Which of 10 sodium vacancies has a defect formation energy of 1.54 eV, within 0.10 eV? Candidates are calculated one at a time with SevenNet-l3i5 in SevenNet 0.13.0.

For each candidate, the outward shift of the neighbours has been calculated before. These values are summarised in the table that follows.

| candidate | crystal structure | defect | mean outward shift of neighbours (Å) |
|---|---|---|---|
| Na7Al3O8 | P-1 | Na vacancy (site 4 of 7), cell of 35 atoms | 0.190 |
| Na2Li2TeSe | R3m | Na vacancy (next to 6 Li, 3 Se and 1 Te), cell of 23 atoms | −0.190 |
| Na2Ti3Cl8 | R3m | Na vacancy (site 1 of 2), cell of 25 atoms | 0.015 |
| KNaCl2 | R-3m | Na vacancy, cell of 27 atoms | 0.250 |
| NaLiAl2Se4 | C222_1 | Na vacancy, cell of 31 atoms | −0.071 |
| Na2S | antifluorite | Na vacancy, cell of 47 atoms | 0.148 |
| KNaTiO3 | C2/c | Na vacancy, cell of 35 atoms | 0.108 |
| Na3I2Cl | P-3m1 | Na vacancy (next to 3 Cl and 3 I), cell of 23 atoms | 0.090 |
| NaMgBO3 | C2/c | Na vacancy, cell of 35 atoms | 0.063 |
| NaYS2 | R-3m | Na vacancy, cell of 27 atoms | 0.054 |

Among sodium vacancies, a larger outward shift of the neighbours mostly goes with a higher defect formation energy. This is known from earlier results. We use it to choose the next candidate.

1. The first candidate is the Na vacancy in NaYS2, with a defect formation energy of 2.50 eV.
2. The result is above the target. A smaller outward shift of the neighbours is chosen next: the Na vacancy in NaLiAl2Se4, with −0.071 Å, which gives 1.90 eV.
3. A linear estimate from the last two results places the target near an outward shift of the neighbours of −0.146 Å. The closest remaining candidate is the Na vacancy in Na2Li2TeSe, at −0.190 Å, which gives 1.61 eV.

This value is within the tolerance. The search ends with this crystal, after three runs.